Looking for a target volume per atom among crystals that contain sulfur

Using PET-MAD-S 1.6 in UPET 0.3.1, we calculate the volume per atom of 15 crystals that contain sulfur one by one until one comes within 0.50 Å³ of 31.10 Å³.

The table below gives the mean atomic mass of each candidate, which is known beforehand.

```
candidate     structure  mean atomic mass (u)
CuSbS2O8             Pm                  31.5
AlS                Pnnm                  29.5
AlGaAg2S4         I-42m                  55.1
Mg2GaAgSe2S2     Pmn2_1                  56.0
CaHfSb2S2          P4mm                  87.7
BaAu4S6            R-3m                 101.6
Sn5Te4S          I4/mmm                 113.6
IrCS4            P2_1/c                  55.4
InTlS2           I4/mcm                  95.8
Na2Nb3S6            R32                  47.0
Zn2GaCuS4         I-42m                  49.0
Cd4TeS3            P3m1                  84.2
Zn4Sb2S          P4/mmm                  76.7
CuPtAsS2         Cmc2_1                  79.5
Zn3Hg3Se2S4        P3m1                  90.3
```

To choose among the candidates, we lean on earlier results for crystals that contain sulfur. In those, a higher mean atomic mass mostly came with a larger volume per atom.

First up is AlS, with a volume per atom of 22.88 Å³.

The result is below the target, so we move to a higher mean atomic mass and try Zn4Sb2S, at 76.7 u. It gives 22.60 Å³.

Zn4Sb2S does not follow the rule of thumb: its result moved away from the target. So the mean atomic mass is not everything, and we continue. To bring the value up, we choose a crystal with a higher mean atomic mass, namely Sn5Te4S (113.6 u). The result is 31.10 Å³.

This crystal meets the target of 31.10 Å³ within the tolerance, and the search ends.